# Searching single layers for a specified maximum atomic spin moment

The aim is to identify, among 16 single layers, a crystal whose maximum atomic spin moment is 1.07 μB within 0.10 μB. Candidates are calculated sequentially with LDA, using VASP 6.6.1. The density of states near the Fermi level of each candidate is known from earlier calculations and is listed below.

| candidate | DOS within 0.2 eV of the Fermi level (states/eV per atom) |
|---|---|
| VMoTe3Se | 0.84 |
| CoWS2Br2 | 0.84 |
| Mn2TeSe | 0.71 |
| TaVSnS6 | 0.51 |
| TaVPdS6 | 0.69 |
| VPtSn2S8 | 0.30 |
| V2SeS3 | 0.95 |
| CrTe2 | 0.75 |
| MnPSe3 | 0.70 |
| NbVSe4 | 0.95 |
| FeCl2 | 0.70 |
| MnS2 | 0.57 |
| VSe2 | 0.75 |
| HfVSeS3 | 0.60 |
| TaVPtS6 | 0.58 |
| ZrVP2Cl2 | 0.74 |

Earlier results for single layers show that those with a higher density of states near the Fermi level mostly have a smaller maximum atomic spin moment. This guides the choice of candidates.

The first calculation, for VMoTe3Se, gives 0.00 μB. As the result lies below the target, TaVPdS6 is chosen next for its lower density of states near the Fermi level of 0.69 states/eV per atom. It yields 1.12 μB. This meets the target within the tolerance, and the crystal sought is thus identified.